I want to find which of 16 films that contain arsenic has an ionisation energy of 5.509 eV, within 0.050 eV. I calculate the ionisation energy one candidate at a time with LDA in SIESTA 5.4.2. Before these calculations I relaxed the structures with PBEsol. Below is the band gap of each candidate, taken from earlier calculations.

| candidate | crystal structure | film | band gap (eV) |
|---|---|---|---|
| Al6SbAsP4(010) | Cm | 17.9 Å | 0.52 |
| AlGaInAs3(100) | Imm2 | 4.1 Å | 1.51 |
| GaAlAs2(11-20) | R3m | 10.1 Å | 0.75 |
| Al2InSbAs2(100) | Imm2 | 4.2 Å | 1.47 |
| Al5As4P(100) | I-4m2 | 4.0 Å | 1.95 |
| Ca2Si2As3Br3(010) | Cm | 8.2 Å | 1.12 |
| In5SbAs4(100) | I-4m2 | 6.6 Å | 0.19 |
| Al2GaIn2As5(010) | Cm | 4.1 Å | 1.71 |
| Al3Ga2As3P2(010) | Cm | 5.9 Å | 0.29 |
| In2AsP(110) | I-42d | 6.3 Å | 0.44 |
| AlGa2As3(010) | Imm2 | 12.1 Å | 0.88 |
| Ga4InAs5(100) | I-4 | 9.1 Å | 0.86 |
| InBAs2(11-20) | R3m | 5.7 Å | 0.42 |
| In5As3P2(11-20) | R3m | 6.4 Å | 0.45 |
| ZnGeAsP(11-20) | R3m | 3.9 Å | 1.14 |
| CaAlAs(11-20) | P3m1 | 5.9 Å | 0.29 |

The choice is guided by earlier results for films that contain arsenic, where a larger band gap has mostly come with a higher ionisation energy.

The first candidate is In2AsP(110), and its ionisation energy comes out as 5.142 eV. The result is too low. Next is AlGa2As3(010), whose band gap is larger at 0.88 eV, and it gives 5.192 eV. That is too low, so I take a crystal with a larger band gap: ZnGeAsP(11-20), with 1.14 eV. It gives 5.558 eV. This is the crystal I was looking for.